From a set of 9 crystals with the cubic perovskite structure, a crystal with a band gap of 2.1 eV is sought, with a tolerance of 0.1 eV. The band gap is computed for one candidate at a time using RPBE in the unnamed code.

The following table lists the candidates and their known mean atomic mass.

```
candidate  mean atomic mass (u)
CsSnI3                      126
BaZrO3                       55
KZnF3                        32
KMgF3                        24
TlCdF3                       75
LaAlO3                       43
CsPbI3                      144
CsPbBr3                     116
PbTiO3                       61
```

Previous calculations on crystals with the cubic perovskite structure show a tendency for the band gap to be smaller when the mean atomic mass is higher. This tendency informs the choice of the next candidate.

KZnF3 is taken as the first candidate. The calculated band gap is 4.0 eV.

Being above the target, this result points to a crystal with a higher mean atomic mass. TlCdF3, whose mean atomic mass is 75 u, gives 4.0 eV.

Since the result exceeds the target, the next candidate should have a higher mean atomic mass. CsPbBr3, at 116 u, is selected and yields 2.1 eV.

This crystal is therefore the one sought, and the search ends after three runs.